## Searching crystals of space group Cmmm for a wanted formation energy

I looked for a formation energy of −2.59 eV/atom, within 0.10 eV/atom, among 14 crystals of space group Cmmm. Each candidate was calculated in turn, using r2SCAN in VASP 6.6.1. Earlier calculations give the mean nearest-neighbour distance for each candidate:

```
candidate  mean nearest-neighbour distance (Å)
RuGeO4                                  1.9120
ZnPt3O6                                 2.0165
Ta3Ga                                   2.7749
ZrSnSe4                                 2.6538
HfW7N8                                  2.1053
Sn4TeSe3                                3.0221
TaInO4                                  2.0078
CsSbI4                                  3.1462
TaVO5                                   1.8303
Mo5B6                                   2.0480
MgZnSn2O4                               2.1428
HfNb7N8                                 2.1813
WMo                                     2.7389
Ti4Al3Ga                                2.8015
```

I chose by mean nearest-neighbour distance. In earlier results for crystals of space group Cmmm, crystals with a larger mean nearest-neighbour distance mostly have a higher formation energy. The first candidate was HfNb7N8. Its formation energy came out at −1.27 eV/atom. That is too high, so I picked a crystal with a smaller mean nearest-neighbour distance: TaVO5, at 1.8303 Å. It gave −2.56 eV/atom. This one fits, so I stopped here.